We want to find the biaxial strain in the (0001) plane that brings the density of Al3AsPN (P3m1) to 3.19 g/cm³, give or take 0.01 g/cm³, using PBEsol in GPAW 26.7.0. Runs can be done at -1, 0, +1 and +2 %, but not at any setting in between or beyond.

A first calculation at 0 % yields 3.16 g/cm³. The current result is too low. Given that stretching a crystal usually lowers its density, the setting -1 % is the sensible next step, and it yields 3.19 g/cm³. This result is close enough, so no further runs are needed.